The volume per atom of Cd4SeS3 (Cm) depends on the pressure. Which pressure gives 25.0 Å³, within 0.1 Å³? PBE+D3(BJ) calculations in GPAW are used to find out. Runs are available only at 0, 2, 4 and 6 GPa.

The first run is at 6 GPa. It gives 23.6 Å³.

Current value: too low. It is known that pressure lowers the volume per atom. That points to 2 GPa, which gives 24.9 Å³.

That is close enough to 25.0 Å³. Search done after two runs.